**Target density for Ga4C (R-3m): search over biaxial strain in the (0001) plane**

The aim is to find the biaxial strain in the (0001) plane at which the density of Ga4C (R-3m) reaches 5.037 g/cm³, within 0.007 g/cm³. This is determined by calculations with MACE-MPA-0 in MACE 0.3.16. Runs can be performed at -1, -0.5, 0, +0.5 and +1 %, and at no other setting.

A first calculation at 0 % gives 4.972 g/cm³. It is known that stretching a crystal usually lowers its density. As the value was too low, the search moved to -0.5 %, and the result was 5.006 g/cm³. A straight line through the last two runs reaches the target at about -0.96 %. The nearest available setting is -1 %, which gives 5.041 g/cm³. This lies within the tolerance of the target value, and the search ends here.